# Si5Ge4Sn (R3m): pressure required for a given mean nearest-neighbour distance

At which pressure does the mean nearest-neighbour distance of Si5Ge4Sn (R3m) come to 2.3972 Å, within 0.0020 Å? This is determined by calculations with LDA in SIESTA 5.4.2. Calculations are restricted to the settings 0, 1, 2 and 4 GPa.

At 0 GPa, the first calculation yields 2.4075 Å.

The result so far is too high, and pressure usually brings the atoms closer together. On that basis the search continues with 1 GPa, which returns 2.3975 Å. This agrees with the target within tolerance, which ends the search.